Among 10 crystals of space group Pnnm, a crystal is sought whose minimum optical phonon frequency equals 20.9 cm⁻¹ to within 4.0 cm⁻¹. Candidates are calculated one after the other with WC in SIESTA.

For each candidate, the mean nearest-neighbour distance has been obtained in earlier calculations. These values are as follows.

```
candidate	mean nearest-neighbour distance (Å)
CuPdSn2	2.6636
InTe	2.9356
InSe	2.6777
InS	2.5466
CoCuSn2	2.5498
FeTe2	2.5437
FeSe2	2.3503
CuAgSn2	2.6816
RuAs2	2.4492
NiCuSn2	2.5626
```

For crystals of space group Pnnm, earlier results indicate that the minimum optical phonon frequency is mostly lower where the mean nearest-neighbour distance is larger. The choice of the next candidate follows this.

The first candidate is FeTe2, whose minimum optical phonon frequency comes out as 120.8 cm⁻¹. With the value too high, InTe is chosen next for its larger mean nearest-neighbour distance of 2.9356 Å. Its result is 22.9 cm⁻¹. The search is complete, since this crystal meets the target, 20.9 cm⁻¹.